Finding the strain along [1-100] under uniaxial stress at which GaN (wurtzite) has a given uniaxial stress

Exercise: at which strain along [1-100] under uniaxial stress does the uniaxial stress of GaN (wurtzite) reach 3.292 GPa, within 0.600 GPa? We answer this with calculations using SOGGA11 in VASP. Calculations are available only at -2.4, -1.2, +1.2 and +2.4 %.

Start with -2.4 %. The calculation returns -6.194 GPa.
The value so far is too low. We know that more stretching needs more tensile stress. So the next setting is -1.2 %, on the side this points to. It gives -3.149 GPa.
A straight line through the last two runs reaches the target at about +1.3 %. The nearest setting available is +1.2 %. It gives 3.245 GPa.
The result lies within the tolerance. We are done after three runs.

For reference, the runs are listed below in the order in which they were made.

```
strain (%)  uniaxial stress (GPa)
-2.4                       -6.194
-1.2                       -3.149
1.2                         3.245
```